**Pressure needed to reach a target band gap in AlGa3O6 (Cm)**

Using PBE in CP2K, we determine at which pressure the band gap of AlGa3O6 (Cm) comes to 2.45 eV, within 0.02 eV. The runs were limited to 0, 2, 4 and 8 GPa, and any answer has to be chosen from among these settings.

The search starts at 0 GPa, and the value there is 2.36 eV. Run one used an extreme setting and fell short of the target. With only one direction left to try, 4 GPa came next and gave 2.55 eV. A linear estimate from the last two results puts the target near 1.9 GPa. We run the closest available setting, 2 GPa, and obtain 2.46 eV. This is close enough to 2.45 eV to stop, after three runs in total.